**Tuning the minimum direct gap of Si3GeO8 (Pmmm) by pressure**

We searched for the pressure that brought the minimum direct gap of Si3GeO8 (Pmmm) to 4.59 eV, to within 0.03 eV, using PBEsol calculations in VASP 6.6.1. Only a fixed set of settings was available for the simulations: 0, 5, 10 and 15 GPa.

Starting at 0 GPa, the calculation returned 3.89 eV. The first run had used the setting at one end of the range, and its value came out too low. That left only settings on one side, so the next run used 5 GPa, which gave 4.13 eV. Drawing a straight line through the two latest results suggested about 14.6 GPa. The nearest setting, 15 GPa, gave 4.58 eV. With that, the target of 4.59 eV was met, and the search stopped.